# Films that contain cadmium: search for a set electron affinity

This search looked for a crystal among 12 films that contain cadmium whose electron affinity came to 5.3 eV within 0.1 eV, calculating each candidate in turn with PBEsol in the unnamed code. Earlier calculations had already given the band gap of every candidate. These values were as follows.

| candidate | crystal structure | film | band gap (eV) |
|---|---|---|---|
| SrCdSnH2(11-20) | P3m1 | 11.9 Å | 0.32 |
| Mg2Zn3CdO6(10-10) | P31m | 14.9 Å | 1.43 |
| Mg2ZnCdSe4(100) | I-42m | 14.8 Å | 0.60 |
| Zn4CdS5(11-20) | R3m | 3.8 Å | 2.58 |
| BeCdHgSe3(11-20) | P3m1 | 8.1 Å | 1.36 |
| MgCdS2(11-20) | P3m1 | 12.2 Å | 2.28 |
| CdPbAsP(010) | Cc | 8.6 Å | 0.45 |
| CdHg4S5(11-20) | R3m | 6.2 Å | 0.99 |
| ZnCdHg4Se6(010) | Cm | 6.4 Å | 0.99 |
| CdHgTeS(11-20) | R3m | 8.7 Å | 0.92 |
| Cd4TeS3(11-20) | R-3m | 3.9 Å | 1.07 |
| CdO(10-10) | wurtzite | 9.4 Å | 0.36 |

Earlier results for films that contain cadmium had shown that those with a larger band gap mostly had a smaller electron affinity. This guided the choice of candidates.

The first candidate, Cd4TeS3(11-20), gave an electron affinity of 4.2 eV. This was too low, so a crystal with a smaller band gap came next: CdO(10-10), with 0.36 eV. It gave 5.3 eV. With this result, the crystal that had been sought was found after two runs.